Finding the pressure that gives Si11Sn (Cm) a chosen lattice parameter b

At which pressure does the lattice parameter b of Si11Sn (Cm) come to 3.821 Å, within 0.006 Å? The following runs with PBE in VASP 6.6.1 settle this. The available settings are 0, 2, 4, 6 and 8 GPa. Calculations at any other setting cannot be requested.

We start at 0 GPa and obtain 3.921 Å. The next run uses 4 GPa. It was chosen because the value so far is too high and because pressure usually shortens the lattice parameters. The result is 3.851 Å. Fitting a straight line to the last two runs places the target at about 5.7 GPa. We take 6 GPa, the nearest available setting, which yields 3.820 Å. Since this is close enough to 3.821 Å, within the tolerance, no further runs are needed. The search took three runs in total.